I want to find the pressure at which Al2Cu (I4/mcm) has a Debye temperature of 401.9 K, within 2.0 K. For this, I run PET-OMAD-S calculations in UPET. The protocol allows runs at 0, 1.5, 3 and 6 GPa and at no other settings.

At 0 GPa, the first calculation yields 384.7 K.
3 GPa is my second choice: the first run sat at one end of the available settings and returned a value that was too low, so the remaining options all lie on one side. The run with 3 GPa gives 403.0 K.
This is within the tolerance, so I stop here.